**Reaching a chosen minimum direct gap in AlInSbAs (P3m1) by adjusting thickness of a film with (11-20) faces**

For AlInSbAs (P3m1), we search for the thickness of a film with (11-20) faces that yields a minimum direct gap of 1.125 eV, allowing a deviation of 0.030 eV. Each trial is a calculation with PBE in the unnamed plane-wave code. For this question we are restricted to runs at 6.6, 10.9, 15.3 and 19.7 Å.

The search opens with a run at 19.7 Å, and the result is 0.411 eV. An extreme setting was used for the first run, and the value it produced is too low. This leaves settings on one side only, and the natural next step is 15.3 Å. That run gives 0.565 eV. Since the value moved toward the target but fell short, we go on to 6.6 Å and obtain 1.107 eV. Since this is within the tolerance, no further runs are needed, and the search ends after three runs.